The mean nearest-neighbour distance of GeBiSbTe4 (I-4m2) is to be brought to 3.0176 Å, within 0.0030 Å. The required pressure is found by runs with PET-OMat-S, done in UPET 0.3.1. Only the settings 0, 0.5, 1 and 2 GPa are available for runs.

The search is started at 0 GPa. The result is 3.0455 Å. 0.5 GPa is chosen next. The reason is that the current value is too high and pressure usually brings the atoms closer together. The run at 0.5 GPa gives 3.0306 Å. From a linear estimate, the target is expected near 0.94 GPa. So 1 GPa is used, as the closest setting. The result is 3.0171 Å. This is within the tolerance, and the search ends.

The table below lists each run from the text above. The order is that in which the runs were made.

```
pressure (GPa),mean nearest-neighbour distance (Å)
0,3.0455
0.5,3.0306
1,3.0171
```